The task is to determine the strain along [001] under uniaxial stress that brings the volume per atom of Co2NiS4 (spinel) to 14.56 Å³ ± 0.02 Å³, by calculations with PET-OMat-S in UPET 0.3.1. Runs can be performed at -3, -1.5, 0, +1.5 and +3 % and at no other settings.

Run one is made at +3 % and gives 14.72 Å³. So far the result is too high. It is known that stretching a crystal usually gives it more volume. The search therefore moves to +1.5 %, which gives 14.62 Å³.

A straight line through the last two runs reaches the target at about +0.6 %. The nearest available setting is 0 %, which gives 14.55 Å³. The search ends here, after three runs. The result is within the tolerance.